This search looks for the biaxial strain in the (001) plane giving ZrTiN2O (Cc) a minimum direct gap of 2.184 eV, with a tolerance of 0.006 eV. Each run is an r2SCAN calculation in the unnamed plane-wave code. The crystal structures had been relaxed beforehand with PBE. Only -3, -2, -1 and 0 % are on offer as run settings.

The first run, at 0 %, gives 2.148 eV. As the opening run used the end-most setting and the result was too low, the search can only go one way from here. -2 % gave 2.232 eV. By a linear estimate the target sits at about -0.9 %, so the next run is at the nearest available setting, -1 %. Result: 2.188 eV. That is near enough to 2.184 eV. Search finished after three runs.